We search 10 films that contain bromine for an ionisation energy of 6.1 eV, within 0.1 eV, calculating one candidate at a time with LDA in VASP. From earlier calculations we already have the band gap of each candidate, and we put them in a table.

| candidate | crystal structure | film | band gap (eV) |
|---|---|---|---|
| MgSn2Br6(10-10) | P-31m | 6.1 Å | 2.23 |
| RbBr(110) | CsCl type | 5.6 Å | 3.70 |
| Li5Br2Cl3(11-20) | R-3m | 3.6 Å | 4.66 |
| Cs2TiIBrCl4(100) | I4mm | 7.4 Å | 1.51 |
| Si3Br(0001) | – | 10 Å, H-capped, Br at the surface | 0.53 |
| Na4Br2O(001) | I4/mmm | 14.5 Å | 2.15 |
| CsPbBr3(010) | Pnma | 4.5 Å | 3.11 |
| K2BrCl(10-10) | R-3m | 3.8 Å | 3.33 |
| TiBrCl(101) | P4/nmm | 10.8 Å | 0.26 |
| BaSrCuBrO2(11-20) | R3m | 8.2 Å | 1.55 |

If we look at earlier results for films that contain bromine, a larger band gap mostly comes with a higher ionisation energy. We choose the next candidate with that in mind.

First up is TiBrCl(101). It comes out at 4.3 eV. The result is below the target, so we go for a larger band gap. With MgSn2Br6(10-10), at 2.23 eV, we get 6.2 eV. With 6.2 eV, MgSn2Br6(10-10) meets the target of 6.1 eV, and we stop.